The task is to find the strain along [010] under uniaxial stress at which HfNbSi2Ge2 (C2) has a transverse strain of -0.10 %, to within 0.01 %, using calculations with PBE in CP2K 2026.2. Keep in mind that runs are available only at -1, -0.5, +0.5 and +1 %, so the answer has to be one of these values.

We begin with a run at +0.5 %, which gives -0.05 %. Our current result is too high, and we know that a crystal that is stretched in one direction usually shrinks across it. This tells us which side of the range to search, and the next run, with +1 %, gives -0.11 %. Since the value now falls within the tolerance, no further runs are needed, and the search finishes after two runs. An interpolation between the runs places the exact value of -0.10 % at about +0.917 %.